In this exercise we search among 8 crystals of space group I4/mcm for one whose band gap is 1.822 eV within 0.080 eV. Each candidate is calculated in turn with G0W0@PBE in VASP. The crystal structures used here had been relaxed beforehand with another method, r2SCAN. Each candidate is listed below together with its mean atomic mass, which is known beforehand.

| candidate | mean atomic mass (u) |
|---|---|
| YTlTe2 | 137.1 |
| ScAlO3 | 24.0 |
| SrTiO3 | 36.7 |
| YTlSe2 | 112.8 |
| InTlSe2 | 119.3 |
| GaTlS2 | 84.6 |
| AlInO3 | 38.0 |
| GaTlTe2 | 132.3 |

For crystals of space group I4/mcm, earlier results indicate that mean atomic mass and band gap mostly run against each other. A higher mean atomic mass tends to mean a smaller value of band gap, and we let this steer the search. The first candidate is GaTlS2, and its band gap comes out as 1.423 eV. This is too low, so we turn to a crystal with a lower mean atomic mass: AlInO3, whose mean atomic mass is 38.0 u. It gives 1.867 eV. We have therefore found the crystal we were looking for, after two runs in total.